At what biaxial strain in the (100) plane does the in-plane stress of Ga3In3Sb2N4 (Cm) come to 3.36 GPa, within 0.40 GPa? The runs below, done with PBEsol in VASP, answer this. Keep in mind that we can run it at -3, -1.5, +1.5 and +3 %, and at no other setting.

The first setting tried was +1.5 %, and it gave 1.88 GPa. The value so far is too low. Since more stretching needs more tensile stress, the next setting belongs on the side that corrects this, so I tried +3 %, which gives 3.22 GPa. This result is close enough to 3.36 GPa, so no further runs are needed. The search took two runs in total.